This memo covers a search through 11 crystals that contain titanium for a density of 5.90 g/cm³, with a tolerance of 0.07 g/cm³. I run MACE-MPA-0 calculations in MACE on one candidate at a time. I start from the mean atomic mass, which is available for all candidates:

\begin{tabular}{lrr}
\hline
candidate & structure & mean atomic mass (u) \\
\hline
TiO & WC type & 31.93 \\
Ti2Ag & P6\_3/mmc & 67.87 \\
TiAlCo2 & P4/mmm & 48.18 \\
HfTiMo2O8 & P2 & 45.52 \\
TiAl8Au3 & C222 & 71.22 \\
YTiFe2Co2 & Imm2 & 61.05 \\
HfTiSn2O6 & Fm-3m & 55.98 \\
TiAlNi4 & F-43m & 51.60 \\
TiNi4SiO8 & F-43m & 31.34 \\
Ti2CuRu & P4/mmm & 65.09 \\
TiGaO3 & R3c & 33.12 \\
\hline
\end{tabular}

My choice follows a trend from earlier results for crystals that contain titanium: a higher mean atomic mass mostly means a higher density.

I began with TiNi4SiO8. Its density comes out as 5.14 g/cm³. The value lies below the target, which points to a higher mean atomic mass. The next candidate is HfTiMo2O8, with 45.52 u, and it yields 5.64 g/cm³. A straight line through the last two results puts the target at a mean atomic mass of about 52.89 u. Of the remaining candidates, TiAlNi4 comes nearest (51.60 u), and it gives 6.95 g/cm³. A straight line through the last two points gives a target mean atomic mass of roughly 46.73 u. Among those left, TiAlCo2 is closest at 48.18 u, and its result is 6.42 g/cm³. Search status: ended without a candidate. The guiding rule, applied to the results so far, places the wanted mean atomic mass between 45.52 u and 48.18 u. None of the candidates I have not yet tried lies in that window. For reference, the closest value I obtained was 5.64 g/cm³, for HfTiMo2O8.